## Screening crystals that contain lead for a target effective hole mass

The question is which of 12 crystals that contain lead reaches an effective hole mass of 1.57 mₑ within 0.06 mₑ. Calculations with rev-vdW-DF2 in VASP address one candidate at a time.

The band gap of each candidate is known from earlier calculations:

```
candidate,structure,band gap (eV)
VPb3PO8,R3m,3.1
HgPb2I6,P3m1,1.2
BaPb3O4,Pm,1.9
SnPbCl4,P2/m,2.2
SnPbBr4,P2/m,1.9
SnPbSeS,Amm2,0.7
SnPbCl4,R-3m,2.3
MgPb5Se2S4,Amm2,0.7
Ag2PbSbI,P3m1,0.4
Ba3PbO4,Amm2,1.9
CdPbCl4,P2/m,3.2
Zn3PbO4,R3m,0.9
```

Guide for the choice: in earlier results on crystals that contain lead, those with a larger band gap mostly had a larger effective hole mass.

Candidate 1, SnPbCl4 (R-3m): effective hole mass 2.40 mₑ.

A candidate with a smaller band gap should bring the value down. The next one is HgPb2I6, whose band gap is 1.2 eV, and it gives 0.90 mₑ.

That is too low. Next comes a crystal with a larger band gap: SnPbCl4 (P2/m), at 2.2 eV. It gives 1.15 mₑ.

No remaining candidate has a band gap between 2.2 eV and 2.3 eV, the range implied by the results so far and by the search rule. The search therefore ends without a match. Closest value: 1.15 mₑ, for SnPbCl4 (P2/m).